The strain along [100] under uniaxial stress at which PdPTe (Cm) attains a transverse strain of −0.359 %, within 0.080 %, is sought through calculations with LDA in VASP. Values exist only at -2, -1, +1 and +2 %, with no intermediate settings.

Initially, at −1 %, the value is 0.403 %. With the current value too high, the search moves to +2 %, because a crystal that is stretched in one direction usually shrinks across it. This setting gives −0.738 %. By a straight line through the two latest runs, the target lies at about +1.0 %, so +1 % is next, giving −0.397 %. The result matches the target of −0.359 % within the tolerance, so the search ends after three runs.